Screening of crystals that contain silicon for a target mean nearest-neighbour distance

Among 8 crystals that contain silicon, a crystal with a mean nearest-neighbour distance of 2.37 Å (tolerance 0.03 Å) was sought. Each candidate was calculated in turn with PBEsol in the unnamed code.

The candidates and their known mean atomic mass were as follows.

```
candidate    structure  mean atomic mass (u)
LiCoIrSi         F-43m                 71.54
ZrSiN2          P4/mmm                 36.83
HfZn2SiO6           R3                 43.33
WSi3C4            P3m1                 39.52
HfPd6Si3Ge3      P-6m2                 86.09
TaSiGe              Cm                 93.89
NiRu2Si6        I4/mmm                 47.70
Mg2SiGeN4          I-4                 25.67
```

The choice was guided by earlier results for crystals that contain silicon, among which a higher mean atomic mass mostly went with a larger mean nearest-neighbour distance.

The initial candidate, LiCoIrSi, yielded a mean nearest-neighbour distance of 2.42 Å.

The value was above the target. NiRu2Si6 followed, with a lower mean atomic mass of 47.70 u, and yielded 2.38 Å.

The result met the target of 2.37 Å within the tolerance, so this was the crystal being sought.